# Target estimated Vickers hardness among crystals of space group Cm that contain phosphorus

Among 12 crystals of space group Cm that contain phosphorus, we look for one with an estimated Vickers hardness of 12.2 GPa within 0.3 GPa. The estimated Vickers hardness is calculated for one candidate at a time with PET-MAD-S 1.6+D3(BJ) in UPET 0.3.1.

The table below gives the mean nearest-neighbour distance of each candidate. All values come from earlier calculations.

```
candidate	mean nearest-neighbour distance (Å)
GaIn4Sb4P	2.6415
GaIn5Sb4P2	2.6125
AlIn2As2P	2.4521
Al2B3As2P3	2.0782
Al3AsP2	2.3760
Al6Ga2P7N	2.2173
Ga3In3Sb2P4	2.4481
Al2B3As3P2	2.1000
Al4SbAs2P	2.4333
Al3In3As2P4	2.4275
AlIn2AsP2	2.4514
AlGa2In3P6	2.3979
```

The choice of candidates is guided by earlier results for crystals of space group Cm that contain phosphorus. In these, the estimated Vickers hardness is mostly lower when the mean nearest-neighbour distance is larger.

For GaIn5Sb4P2, the first candidate, the estimated Vickers hardness is 3.6 GPa. The value lies below the target. The next choice is Al2B3As2P3, with a smaller mean nearest-neighbour distance of 2.0782 Å. It gives 12.1 GPa. The crystal therefore meets the target. No further candidates were examined.